# Controlling the volume per atom of MnNF (Pmn2_1) through the pressure

We searched for the pressure that brought the volume per atom of MnNF (Pmn2_1) to 9.50 Å³, within 0.02 Å³, using r2SCAN calculations performed with VASP 6.6.1. The grid of settings comprised 0, 2, 4 and 8 GPa only.

Starting at 4 GPa, we obtained 9.73 Å³. Because pressure lowers the volume per atom, and the result up to that point was too high, 8 GPa was chosen next. It gave 9.51 Å³. With 9.51 Å³ at 8 GPa, the target was reached after two runs.